**The biaxial strain in the (0001) plane required for a chosen band gap in LiAsO3 (R-3)**

The band gap of LiAsO3 (R-3) depends on the biaxial strain in the (0001) plane. We seek the setting that gives 3.26 eV, within 0.04 eV, using calculations with PBEsol+D3(BJ) in Quantum ESPRESSO. The geometries were not optimized anew: they had been relaxed beforehand with PBEsol. The search is restricted to the settings at which runs can be performed, namely -1.6, -0.8, 0, +0.8 and +1.6 %.

Starting at 0 %, we obtain 3.65 eV. Because the value is too high and its dependence on the setting is not yet known, a second run follows at −1.6 %. It gives 4.02 eV.

From a linear estimate based on the last two runs, the target should be reached at about +1.69 %. The run at +1.6 %, the nearest possible setting, gives 3.25 eV. This agrees with the target within the tolerance, and the search concludes.

The following table gathers the runs just described, arranged in the order in which they were performed.

| strain (%) | band gap (eV) |
|---|---|
| 0 | 3.65 |
| −1.6 | 4.02 |
| 1.6 | 3.25 |